At which pressure does the lattice parameter c of ZrHfCN (P4/mmm) reach 4.569 Å, within 0.001 Å? To answer this, we ran PBEsol calculations in VASP. Runs exist for 0, 1.5, 3 and 4.5 GPa and for no other settings.

Starting at 0 GPa, we get 4.578 Å.

The value so far is too high. Since pressure usually shortens the lattice parameters, the next setting to try is 1.5 GPa, which gives 4.569 Å.

It is within the tolerance, so the search is done after two runs.